Calculations with LDA, run in VASP, are made one candidate at a time to find which of 10 crystals that contain selenium reaches a mean nearest-neighbour distance of 2.552 Å, within 0.030 Å.

The known values of the mean atomic mass for all candidates are as follows.

| candidate | structure | mean atomic mass (u) |
|---|---|---|
| Pt3Se4S2 | Cm | 107.2 |
| SeO3 | R-3c | 31.7 |
| AlCuSe2 | I-42d | 62.1 |
| ZnBe3Se4 | P-43m | 51.0 |
| W4Se5S3 | Pm | 102.2 |
| Si4Se7S | P3m1 | 58.1 |
| TeSeO6 | R-3 | 37.8 |
| Hg2SeS | P-4m2 | 128.1 |
| MgGeSe3 | R-3 | 66.8 |
| Mo2TeSeS2 | P3m1 | 77.1 |

For crystals that contain selenium, earlier results suggest that the mean atomic mass and the mean nearest-neighbour distance tend to rise together. Candidates with a higher mean atomic mass are therefore expected to have a larger mean nearest-neighbour distance.

We start with AlCuSe2, which gives 2.375 Å. To bring the value up, the search moves to a higher mean atomic mass. With 77.1 u, Mo2TeSeS2 is chosen, and it gives 2.483 Å. Since the value is too low, we turn to W4Se5S3, with a higher mean atomic mass of 102.2 u. The result is 2.443 Å. The result for W4Se5S3 moved away from the target, against the rule of thumb, so the mean atomic mass does not account for everything. The search goes on. Since the value is too low, we turn to Pt3Se4S2, with a higher mean atomic mass of 107.2 u. The result is 2.444 Å. The result lies below the target. The next candidate therefore has a higher mean atomic mass: Hg2SeS, at 128.1 u, which gives 2.560 Å. With this result, the search has found its crystal after five runs.